Goal: find the biaxial strain in the (110) plane at which the mean nearest-neighbour distance of LiMgN (half-Heusler) reaches 2.1269 Å, within 0.0030 Å. Calculated with PBE in VASP. The available settings are -2.4, -1.6, -0.8 and 0 %. Nothing in between can be run.

First run at -0.8 %: 2.1460 Å. -1.6 % is next, because stretching a crystal usually moves its atoms apart and the value so far is too high. It gives 2.1276 Å. This meets the target of 2.1269 Å. Done after two runs.